A crystal with a set bulk modulus among crystals that contain silicon

Search among 16 crystals that contain silicon for a bulk modulus of 97.96 GPa within 5.00 GPa, calculating one candidate at a time with PET-OMAD-S in UPET 0.3.1.

Each candidate already has a calculated volume per atom, listed below.

```
candidate           volume per atom (Å³)
Zr3HfSi8 (Cm)                      16.20
HfAgSi2 (P4/nmm)                   16.25
TiNbSi2 (Cmmm)                     14.97
Hf2Si2SeS (P4mm)                   16.93
SiSnS4 (I-4)                       24.81
TaSi2 (P6/mmm)                     14.48
Si3Ge3PbC (P3m1)                   20.46
Si3N4 (Fd-3m)                       8.30
ZrTa3Si4 (Pm)                      15.53
NbVSi (P3m1)                       15.57
Si7Ge5 (P3m1)                      21.03
Ti2NbVSi4 (Pmmm)                   14.17
Si9GeSnC (Cm)                      19.31
TiTaSi2Ge2 (C2)                    14.85
BaSr2Al3Si3H3 (R3)                 19.06
Si6SnC (R3m)                       18.60
```

For crystals that contain silicon, earlier results link a larger volume per atom mostly to a lower bulk modulus, which guides the next choice. Beginning with Hf2Si2SeS, the result is 127.68 GPa. To bring the result down, Si6SnC was tried, having a larger volume per atom of 18.60 Å³. It gives 95.03 GPa. This crystal lies within tolerance of the target, and the search is complete.